# Screening of crystals of space group P3m1 that contain sulfur for a target band gap

This search looked for a crystal among 11 crystals of space group P3m1 that contain sulfur with a band gap of 1.508 eV, within 0.070 eV. The band gap was computed one candidate at a time, with AM05 in SIESTA 5.4.2.

The table below lists the formation energy of each candidate, taken from earlier calculations.

| candidate | formation energy (eV/atom) |
|---|---|
| Zn5Hg3S8 | -0.53 |
| Mg6Se5S | -1.24 |
| Cd4Se3S | -0.57 |
| Cd6Se5S | -0.55 |
| Zn4Se3S | -0.62 |
| Zn2HgS3 | -0.49 |
| ZnCd2HgSe2S2 | -0.50 |
| Zn2CdS3 | -0.62 |
| CdCuS2 | -0.25 |
| Hg2TeS | -0.17 |
| Zn6Se5S | -0.63 |

Earlier results for crystals of space group P3m1 that contain sulfur showed that those with a higher formation energy mostly had a smaller band gap, and this was used to guide the choice of candidates.

The first candidate was Zn6Se5S, with a calculated band gap of 1.620 eV. The value was too high. The next candidate therefore had a higher formation energy: Cd4Se3S, with -0.57 eV/atom, which gave 0.789 eV. To bring the value up, a candidate with a lower formation energy was needed. The choice was Zn4Se3S, at -0.62 eV/atom, and its result was 1.518 eV. Since this was close enough to 1.508 eV, this crystal was the one looked for and the search ended after three runs.